# What share of Ga replaced by Al gives GaAs (zinc blende) the band gap we are after

To find the share of Ga replaced by Al at which GaAs (zinc blende) has a band gap of 1.328 eV (within 0.100 eV), I did a series of PW91 runs with VASP 6.6.1. I should mention that I'm limited to 0, 25, 50, 75 and 100 %, and runs at any other setting aren't possible.

The first run, at 0 %, gave 0.147 eV. The first run used a setting at one end of the range, and its result was too low. That leaves only the settings on one side, so I tried 50 % next, which gave 0.855 eV.

A straight line through the last two runs reaches the target at about 83 %. The nearest available setting is 75 %, which gave 1.023 eV. The change was in the right direction, only too small. The next run, further on at 100 %, gave 1.507 eV. None of the available settings gets within the tolerance. The target of 1.328 eV sits between the results for 75 % and 100 %, adjacent settings, and the better of them is 100 % with 1.507 eV. A linear interpolation suggests the target would be reached at about 91 %.

All the runs are set out below in chronological order.

```
share replaced (%),band gap (eV)
0,0.147
50,0.855
75,1.023
100,1.507
```